# Locating a required minimum direct gap among crystals that contain zinc

Calculations with AM05 in Elk 10.4.9 are used to find which of 8 crystals that contain zinc has a minimum direct gap of 1.17 eV to within 0.05 eV, treating one candidate at a time. The underlying structures are those obtained from an earlier relaxation with PBE.

The following table lists the candidates with their previously known mean atomic mass.

| candidate | mean atomic mass (u) |
|---|---|
| Zn2SeS (P3m1) | 60.45 |
| ZnCd3Se4 (P-43m) | 89.81 |
| ZnS (wurtzite) | 48.72 |
| ZnCd3Te4 (P-43m) | 114.13 |
| MgZnO2 (P3m1) | 30.42 |
| ZnSe (wurtzite) | 72.18 |
| ZnCd3S4 (P-43m) | 66.36 |
| ZnTe (zinc blende) | 96.49 |

The choice of the next candidate is guided by earlier results for crystals that contain zinc, in which a higher mean atomic mass is mostly accompanied by a smaller minimum direct gap.

1. The first crystal taken up is MgZnO2, and its minimum direct gap is found to be 1.77 eV.
2. This is above the target, so a crystal with a higher mean atomic mass is taken next. The choice is Zn2SeS, whose mean atomic mass is 60.45 u, and it gives 1.32 eV.
3. On a linear estimate from the last two results, the target corresponds to a mean atomic mass of about 70.46 u. The nearest remaining candidate is ZnSe, with 72.18 u. It gives 1.17 eV.

This crystal is therefore the one sought, and the search ends here.